Here we want to know what strain along [001] under uniaxial stress brings the mean nearest-neighbour distance of Ti3Mo5N8 (Pmm2) to 2.139 Å, within a tolerance of 0.001 Å. Each step is a calculation with PBE using Quantum ESPRESSO 7.5. In this tutorial, the only settings we can run are -1.5, 0, +1.5 and +3 %.

As a first run, we take 0 %. This gives 2.148 Å. So far the value is too high. Since stretching a crystal usually moves its atoms apart, the next setting should lie on the side this points to, so we try -1.5 %. It gives 2.139 Å. Since this lies within the tolerance, no further runs are needed.